Which of 15 point defects in crystals that contain oxygen has a change in volume per atom of 3.774 %, within 0.200 %? The change in volume per atom is calculated with PBE in VASP 6.6.1, one candidate at a time.

The following values of distance to the site's neighbours come from earlier calculations on the candidates.

```
candidate  crystal structure                      defect  mean distance to neighbours (Å)
NbPO5                 P4/nmm   V-doped, cell of 28 atoms                            1.705
VBi2AsO8                 I-4  Si-doped, cell of 24 atoms                            2.397
SrSnO3      cubic perovskite  Hf-doped, cell of 40 atoms                            2.061
SiGe3O8                 Cmmm  As-doped, cell of 24 atoms                            2.461
Li8HfO6                  R-3                     8.33% N                            2.097
ZrHfGe2O8                I-4  In-doped, cell of 24 atoms                            2.056
Mg2Zn3O5                 R3m   S-doped, cell of 30 atoms                            2.295
Ti3VO8                    Pm   N-doped, cell of 24 atoms                            1.798
CoNiC2O6                 R-3  Al-doped, cell of 40 atoms                            1.945
HfV2MoO8                Cmmm  Ti-doped, cell of 24 atoms                            1.995
GaFeO3                   R32  In-doped, cell of 40 atoms                            2.175
TaCrO4                  Cmmm  Nb-doped, cell of 24 atoms                            2.006
TiSiO4                    C2   P-doped, cell of 36 atoms                            2.245
HfGeO4                  Cmmm                     12.5% N                            2.057
HfIrRu2O8               P2/m                     12.5% N                            1.933
```

Earlier data on point defects in crystals that contain oxygen show that the change in volume per atom is mostly larger where the distance to the site's neighbours is larger. This holds for point defects in crystals that contain oxygen and directs the search.

First, Ti-doped HfV2MoO8 is calculated: 0.753 %. This is too low, so a crystal with a larger distance to the site's neighbours is next: Hf-doped SrSnO3, at 2.061 Å. It gives 0.212 %. Against expectation, Hf-doped SrSnO3 gives a value further from the target. The distance to the site's neighbours is not the whole story, and further candidates follow. Since the value is below the target, In-doped GaFeO3 is chosen for its larger distance to the site's neighbours of 2.175 Å. Its result is 1.869 %. By a straight line through the two latest results, the target lies near a distance to the site's neighbours of 2.306 Å. The nearest remaining candidate is S-doped Mg2Zn3O5, with 2.295 Å, which gives 3.785 %. This is the crystal sought. The search took four runs.